Biaxial strain in the (0001) plane as a control parameter for the volume per atom of K3Sb2Cl9 (P321)

The volume per atom of K3Sb2Cl9 (P321) was calculated with VASP at the PBEsol level for several values of the biaxial strain in the (0001) plane, until a value of 31.2 Å³ was reached within 0.1 Å³. Only the settings -3, -1.5, 0, +1.5 and +3 % could be sampled in the calculations.

A first run at 0 % gave 32.0 Å³. The value obtained so far was too high. Since stretching a crystal usually gives it more volume, the search moved to -3 %, which gave 30.8 Å³. A straight line through the last two runs reaches the target at about -2.0 %. The nearest available setting, -1.5 %, gave 31.4 Å³. No setting was found that meets the tolerance. The results for -3 % and -1.5 %, two neighbouring settings, lie on either side of 31.2 Å³. With 31.4 Å³, -1.5 % comes closest. Interpolating linearly between the two results gives an estimate of about -2.0 %.